Which of 9 crystals that contain oxygen has a volume per atom of 16.19 Å³, within 0.40 Å³? The volume per atom is calculated with r2SCAN-L in VASP 6.6.1, one candidate at a time.

The mean atomic mass, already known, is listed for each candidate:

| candidate | structure | mean atomic mass (u) |
|---|---|---|
| SbNO | I2_12_12_1 | 50.59 |
| Si3GeO8 | Cmmm | 23.74 |
| AsNO | I2_12_12_1 | 34.98 |
| Ba2LaTaO6 | R-3 | 69.05 |
| CaCrO2 | P4/mmm | 31.02 |
| MgO | rock salt | 20.15 |
| Li3BiO4 | I-42m | 36.72 |
| SnSiO4 | P6_3 | 35.13 |
| CdO | rock salt | 64.20 |

For crystals that contain oxygen, a higher mean atomic mass has mostly been found together with a larger volume per atom in earlier results. The next candidate was selected on this basis.

The search begins with CdO, which gives 13.32 Å³.

Too low. Next is Ba2LaTaO6, whose mean atomic mass is higher (69.05 u). Result: 16.19 Å³.

This crystal is the one sought, and the search ends here.